Among 11 crystals that contain bismuth, the aim was a band gap of 0.17 eV to within 0.03 eV. Each candidate was calculated in turn with PBE+D3(BJ) in the unnamed plane-wave code. Values of volume per atom for all candidates were already available from earlier calculations:

| candidate | volume per atom (Å³) |
|---|---|
| Bi7Sb (R3m) | 34.4 |
| SnBi2Te4 (R-3m) | 33.0 |
| Bi2Te3 (tetradymite) | 33.6 |
| Bi2Br3 (P-3m1) | 32.0 |
| Cs2AgBiBr6 (Fm-3m) | 36.1 |
| ZrBiSe3 (P3m1) | 27.2 |
| Bi2Se3 (tetradymite) | 28.2 |
| BiTe (rock salt) | 33.0 |
| Sr2Si4Bi (P4/mmm) | 26.8 |
| BiTe (P-3m1) | 33.8 |
| InBi (P4/nmm) | 29.4 |

For crystals that contain bismuth, a larger volume per atom had mostly come with a larger band gap in earlier results, so the search followed that trend.

The band gap of Cs2AgBiBr6, the first candidate, was 1.25 eV. Since the result was too high, we chose ZrBiSe3, with a smaller volume per atom of 27.2 Å³. It gave 0.00 eV. A straight line through the last two results put the target at a volume per atom of about 28.4 Å³. Of those left, Bi2Se3 came nearest, at 28.2 Å³, and gave 0.16 eV. This crystal was the one sought, which ended the search.